## Zr3Hf2Ti2N7 (C2/m): the strain along [001] under uniaxial stress required for a prescribed mean nearest-neighbour distance

We sought the strain along [001] under uniaxial stress at which the mean nearest-neighbour distance of Zr3Hf2Ti2N7 (C2/m) reaches 2.156 Å, within 0.002 Å, using PBEsol calculations in VASP. Runs can be carried out only at -3, -2, -1 and 0 %, with no intermediate settings.

The search starts at 0 % with a result of 2.177 Å. So far the value is too high. It is known that stretching a crystal usually moves its atoms apart, and the search therefore continues with −2 %, for which we obtain 2.156 Å. The value is within the tolerance, which ends the search.